Selection of a crystal by band gap among crystals of space group Cm

To identify a crystal with a band gap of 2.587 eV (tolerance 0.100 eV) among 13 crystals of space group Cm, candidates were calculated sequentially with r2SCAN in VASP. Geometry relaxation had been carried out with PBE and was not repeated here.

The following table lists the candidates with their mean atomic masses, which are known beforehand.

```
candidate    mean atomic mass (u)
Zn2SiSnO6                    37.4
Zr3Ti3WN7                    49.9
Mg3BeO4                      18.2
CsAgH4SO5                    29.7
Al2Ga2InAs5                  68.3
Sc2TaNbO8                    41.0
Mg3ZnSe4                     56.8
ZnSnO3                       46.4
Ta2AsP                      116.9
Li6La2SeC2S                  37.9
Al6AsPN4                     27.0
ZrHf2SiS8                    61.1
AlGa3Bi3P                   111.8
```

Earlier results show that band gaps of crystals of space group Cm mostly fall as their mean atomic masses rise. The choice of candidates follows this. For Sc2TaNbO8, the first candidate, the calculated band gap is 3.465 eV. The result exceeds the target. The next candidate has a higher mean atomic mass: Mg3ZnSe4 (56.8 u), which gives 2.595 eV. The crystal therefore matches the target, and no further candidates are needed.